Using EAM in LAMMPS 22 Jul 2025, we look for the biaxial strain in the (0001) plane that brings the in-plane stress of Fe3Ni3Pt (R3m) to -8.6 GPa, within 0.8 GPa. We treat the settings as a discrete list: -2.4, -1.2, +1.2 and +2.4 %. A run at any value outside this list is not possible.

We start with +2.4 % and obtain 6.2 GPa. The value so far is too high. Since more stretching needs more tensile stress, we move to -1.2 %, which gives -4.1 GPa.

A straight line through the last two runs reaches the target at about -2.8 %. The nearest available setting is -2.4 %, which gives -8.9 GPa. That value lies close enough to the target, -8.6 GPa, and we stop after three runs.